Calculations with PET-OMAD-S in UPET are used to locate the biaxial strain in the (0001) plane at which SiSn (wurtzite) has a maximum zone-centre phonon frequency without LO shift of 337.99 cm⁻¹, within 0.70 cm⁻¹. Calculations are available only at 0, +1, +2 and +3 %.

The search starts at +2 %, where the result is 329.03 cm⁻¹. The value falls short of the target, but one run alone does not reveal the direction to go. A second run at +3 % gives 324.31 cm⁻¹. A straight line through the previous two results crosses the target at about +0.1 %. Taking the nearest available setting, 0 %, yields 337.57 cm⁻¹. With this result inside the tolerance, the search is complete.